Si3Ge3N8 (C2): vary biaxial strain in the (010) plane until the band gap is 4.80 eV (tolerance 0.02 eV). Calculated with PBE0@PBE using GPAW. Before the runs, all structures had been relaxed with PBE. Runs are available only at -2.4, -1.2, 0, +1.2 and +2.4 %.

At 0 %: 4.95 eV. Above target, direction unknown from one point. Second run at -1.2 % gives 5.05 eV. The last step went the wrong way, so the next run is at +1.2 %. It gives 4.81 eV. This is within the tolerance around the target of 4.80 eV, so the search ends here after three runs.